### Dependence of the lattice parameter a of Ti4NiRu5 (P4/mmm) on share of Ru replaced by Fe

The aim is the share of Ru replaced by Fe giving Ti4NiRu5 (P4/mmm) a lattice parameter a of 3.0467 Å, within 0.0006 Å, found by PBEsol calculations in the unnamed plane-wave code. The runs are restricted to 0, 5, 10 and 20 %.

Initially, at 0 %, the value is 3.0530 Å. The next run uses 10 % and gives 3.0463 Å. It lies on the only remaining side, because the first run, at an extreme setting, was too high. The target of 3.0467 Å is thus met within the tolerance. Interpolation between the runs places the exact value of 3.0467 Å at about 9.40 %.